To identify the pressure giving a band gap of 2.57 eV (tolerance 0.05 eV) for BeS (zinc blende), we performed r2SCAN calculations in the unnamed code at several settings. Runs are available at -2, -1, 0, 1.8, 4.2, 9, 18, 30, 45 and 60 GPa and at no other settings.

The initial setting of 0 GPa results in 3.59 eV.

This is too high, and since a single run does not indicate which direction to take, a second run was performed at 1.8 GPa. It gives 3.55 eV.

A straight line through the last two runs reaches the target at about 45.9 GPa. The nearest available setting is 45 GPa, which gives 2.79 eV.

The last two values, joined by a straight line, point to about 57.5 GPa. Since 60 GPa is the closest available setting, it was used next and gives 2.58 eV.

This lies within the tolerance, and the search ends here.